# The volume per atom of MnB (Cmcm) as a function of biaxial strain in the (001) plane

For MnB (Cmcm), we seek the biaxial strain in the (001) plane at which the volume per atom comes to 8.164 Å³ within 0.020 Å³, using PBEsol calculations in Quantum ESPRESSO. Calculations are available only at 0, +1, +2 and +3 %, so the answer must be chosen from these settings.

At 0 %, the starting point, the result is 8.067 Å³. Because stretching a crystal usually gives it more volume, a value that is too low calls for a move to +1 %. That setting gives 8.173 Å³. The target of 8.164 Å³ is thereby reached within the tolerance, after two runs in total.